We seek the strain along [111] under uniaxial stress at which SiC (zinc blende) has a uniaxial stress of −7.81 GPa, to within 2.00 GPa. The answer comes from PBEsol calculations run in GPAW 26.7.0. Calculations are available only at -3, -1.5, +1.5 and +3 %.

At −3 %, the first calculation gives −16.71 GPa. Because more stretching needs more tensile stress, the search can respond to a value that is too low in a definite way. It continues with +1.5 %. That run gives 7.76 GPa. Fitting a straight line through the last two runs suggests about −1.4 %. At −1.5 %, the nearest available setting, the value is −8.17 GPa. This meets the target of −7.81 GPa within the tolerance. Three runs were needed in total.

For reference, the runs are listed below. The order follows the sequence of the calculations.

<table>
<tr><th>strain (%)</th><th>uniaxial stress (GPa)</th></tr>
<tr><td>−3</td><td>−16.71</td></tr>
<tr><td>1.5</td><td>7.76</td></tr>
<tr><td>−1.5</td><td>−8.17</td></tr>
</table>